Task: find the pressure at which the minimum direct gap of H11C23S2O2F5 (P-1) reaches 2.092 eV, within 0.005 eV. Each run calculates the minimum direct gap with HSE06+D3(BJ) in VASP. Geometries were relaxed with rVV10 in a preceding step. Only the settings 0, 0.5, 1, 1.5 and 2 GPa are available for runs.

A first run at 0 GPa yields 2.217 eV. The first run used an end of the available range and gave a value above the target. Only settings on one side remain, so 0.5 GPa is run next. It gives 2.186 eV. From a straight line through the last two results, the target lies near 2.02 GPa. At 2 GPa, the closest available setting, the result is 2.092 eV. The tolerance is met, which completes the search after three runs.